Which of 8 crystals that contain titanium has a minimum direct gap of 2.97 eV, within 0.04 eV? This is found by calculations with PBE in Quantum ESPRESSO, one candidate at a time. Earlier calculations give the following values of formation energy for the candidates.

| candidate | formation energy (eV/atom) |
|---|---|
| SrTi2PbO6 (Fm-3m) | -2.704 |
| SrCaTi2O6 (P4mm) | -3.125 |
| ZrTi3O8 (C222) | -3.133 |
| BaCaTi2O6 (Pmm2) | -3.103 |
| K2La2Ti3O10 (I4/mmm) | -3.034 |
| La4HfTi3O14 (R-3m) | -3.360 |
| HfTi2GeO8 (P422) | -2.544 |
| CaTi2SnO6 (P4/mmm) | -2.638 |

The choice is guided by earlier results for crystals that contain titanium. In these, a higher formation energy mostly went with a smaller minimum direct gap.

The first candidate is BaCaTi2O6. Its minimum direct gap comes out as 2.66 eV.

The value is too low. The next candidate, ZrTi3O8, has a lower formation energy (-3.133 eV/atom). For it, 2.26 eV is obtained.

The result for ZrTi3O8 does not follow the rule of thumb. It is further from the target. More than the formation energy must matter. The search continues. Since the value is too low, we pick La4HfTi3O14, whose formation energy is lower at -3.360 eV/atom. The result is 2.96 eV.

The target of 2.97 eV is met by this crystal. The search stops here.